# The mean nearest-neighbour distance of V (bcc) as a function of share of V replaced by Ta, with a search for a target value

At which share of V replaced by Ta does the mean nearest-neighbour distance of V (bcc) reach 2.60 Å, within 0.01 Å? I answer this with PBE calculations in ABINIT. I can give results for 0, 25, 50, 75 and 100 % only, since these are the settings at which runs are possible.

The first run, at 50 %, gives 2.75 Å. This is above the target, and one run does not show which way to move. A second run at 25 % gives 2.68 Å. That moved in the right direction but fell short, so the next run is at 0 %, further on, with 2.60 Å. This falls within the tolerance, so I ended the search.